### Which of the crystals that contain magnesium has the wanted formation energy

Which of these 15 crystals that contain magnesium has a formation energy of −1.245 eV/atom, within 0.100 eV/atom? I answered this with PBEsol calculations in ABINIT, one candidate after another. From earlier calculations I already have the mean nearest-neighbour distance for every candidate, listed below.

| candidate | structure | mean nearest-neighbour distance (Å) |
|---|---|---|
| MgNiSb | half-Heusler | 2.6045 |
| Mg2Zn | antifluorite | 2.7673 |
| MgBe2P2 | P-3m1 | 2.2899 |
| MgScGaO4 | Imma | 2.0064 |
| Mg2Sn | antifluorite | 2.9229 |
| MgZn2Se3 | P3m1 | 2.4564 |
| Mg2Ge | antifluorite | 2.7561 |
| MgSc4CdO8 | F-43m | 2.0812 |
| Ca2MgS3 | Immm | 2.6944 |
| NaMgF3 | Pnma | 2.0521 |
| MgCuSn | half-Heusler | 2.6656 |
| CaMg2CdS4 | Cm | 2.4834 |
| MgSe | rock salt | 2.7255 |
| SrMgFeH6 | F-43m | 1.7723 |
| Mg2Sb | antifluorite | 2.9665 |

I rely on a trend seen in earlier results for crystals that contain magnesium: those with a larger mean nearest-neighbour distance mostly have a higher formation energy.

The first run, on MgSc4CdO8, gives −3.131 eV/atom.

That is too low, so I take a crystal with a larger mean nearest-neighbour distance: Ca2MgS3, with 2.6944 Å. It gives −1.952 eV/atom.

The result is too low. Next is Mg2Sn, whose mean nearest-neighbour distance is larger at 2.9229 Å, and it gives −0.215 eV/atom.

The last two results define a straight line that reaches the target at a mean nearest-neighbour distance of about 2.7874 Å. Of the candidates not yet calculated, Mg2Zn (2.7673 Å) is closest, and its result is 0.065 eV/atom.

The result for Mg2Zn moved away from the target, against the rule of thumb, so the mean nearest-neighbour distance is not all that counts. I continue the search. To bring the value down I go to a smaller mean nearest-neighbour distance: MgSe at 2.7255 Å gives −1.260 eV/atom.

This crystal meets the target within the tolerance, and I stopped after five runs.